We want the biaxial strain in the (010) plane that brings the mean nearest-neighbour distance of Nb2CN (Imm2) to 2.2331 Å, to within 0.0030 Å. Calculations with PBE in CP2K 2026.2 are used to find it. In this workflow the setting can take the values -1.5, 0, +1.5 and +3 % and nothing in between.

We start at 0 % and obtain 2.2405 Å.

The current value is too high. Since stretching a crystal usually moves its atoms apart, the next setting has to lie on the side that corrects this, which is -1.5 %. It gives 2.2276 Å. The workflow stops here and reports that no setting reaches the target. The target of 2.2331 Å lies between the results of the adjacent settings -1.5 % and 0 %, and neither is within the tolerance. Of the two, -1.5 % is closer, giving 2.2276 Å. A linear estimate between them suggests about -0.9 %.